Search over pressure for a target density of ScZrInCo2 (Cmmm)

The aim is to find the pressure at which ScZrInCo2 (Cmmm) has a density of 8.162 g/cm³, within 0.020 g/cm³. Each run is an LDA calculation in GPAW 26.7.0. The choice of setting is restricted to 0, 2.5, 5 and 7.5 GPa.

Starting at 0 GPa gives 7.775 g/cm³. Pressure raises the density. With the value too low, 5 GPa is the next setting, and it yields 8.038 g/cm³. From the last two runs, a linear estimate gives roughly 7.4 GPa. The closest setting that can be used is 7.5 GPa. It yields 8.161 g/cm³. This matches the target within tolerance. Three runs in total.